# Search over share of O replaced by N for a chosen gap between filled and empty levels of TiO2 (C2/m)

The question here is which share of O replaced by N brings the gap between filled and empty levels of TiO2 (C2/m) to 1.760 eV, within 0.100 eV. I ran HSE06 in the unnamed code to find it. The geometries come from an earlier relaxation with PBE. The available runs cover 0, 3.12, 6.25 and 12.5 % and nothing in between.

Starting at 3.12 %, I obtain 2.258 eV. Since the result is too high and one point gives no direction, I add a run at 6.25 %. It gives 2.233 eV. The value moved toward the target but not enough, so I try 12.5 %, further along. It gives 1.819 eV. This result meets the target within the tolerance, and three runs were enough.